### Search over biaxial strain in the (10-10) plane for a chosen strain normal to the plane of Al2Ga6TeSe7 (P3m1)

For Al2Ga6TeSe7 (P3m1), the biaxial strain in the (10-10) plane that gives a strain normal to the plane of 0.20 %, within 0.04 %, is sought with r2SCAN+D3(BJ) calculations in VASP 6.6.1. Only the settings -1, -0.5, +0.5 and +1 % are available for runs.

A first calculation at +0.5 % yields -0.18 %. The current value is too low. As a crystal that is stretched in a plane usually gets thinner across it, the search steps to -0.5 % and obtains 0.20 %. The result lies within tolerance, and the search is complete after two runs.